## Band gap of CsPbCl3 (cubic perovskite) and the share of Pb replaced by Sr required for a given value

Which share of Pb replaced by Sr gives CsPbCl3 (cubic perovskite) a band gap of 4.4 eV, to a tolerance of 0.2 eV? Runs with PBEsol in the unnamed plane-wave code settle the question. Calculations are available at the following settings only: 0, 33.3, 66.7 and 100 %.

A first run at 100 % gives 5.0 eV.

At the extreme setting used first, the value was too high. This leaves only the settings on one side to be tried. The run at 33.3 % gives 3.2 eV.

The straight line through the two most recent results meets the target at about 78 %. The nearest possible setting is 66.7 %, and it gives 4.3 eV.

That result lies within the tolerance, and the search is complete.